This search targets an entropy at 298 K of 13.04 J/(K·mol of atoms), within 0.60 J/(K·mol of atoms), for BN (zinc blende). The variable is the share of B replaced by Ga, and r2SCAN calculations in VASP 6.6.1 supply each value. We restrict the runs to 0, 25, 50, 75 and 100 %, and no intermediate settings are computed.

A first run at 0 % returns 3.19 J/(K·mol of atoms). With the first run at the edge of the range and its value too low, every remaining candidate lies on one side. The search turns to 25 % and obtains 6.70 J/(K·mol of atoms). From the last two runs, a linear estimate gives about 70 %. The nearest setting we can use is 75 %, which yields 12.85 J/(K·mol of atoms). With 12.85 J/(K·mol of atoms) at 75 %, the search reaches its target of 13.04 J/(K·mol of atoms) after three runs.

The following table collects each run in turn, from first to last.

| share replaced (%) | entropy at 298 K (J/(K·mol of atoms)) |
|---|---|
| 0 | 3.19 |
| 25 | 6.70 |
| 75 | 12.85 |